The question here is which biaxial strain in the (11-20) plane gives Nb3Ga2W3 (R32) a volume per atom of 16.354 Å³, to within 0.010 Å³. Calculations with r2SCAN, run in VASP, are used to answer it. We can perform runs at 0, +0.5, +1 and +1.5 %, but at no other settings.

Starting at 0 %, the result is 16.211 Å³. The value so far is too low. Since stretching a crystal usually gives it more volume, the next run moves to +1 %, which gives 16.356 Å³. That is within the tolerance, and no further run is needed. For reference, interpolating between the runs gives about +0.986 % as the setting for exactly 16.354 Å³.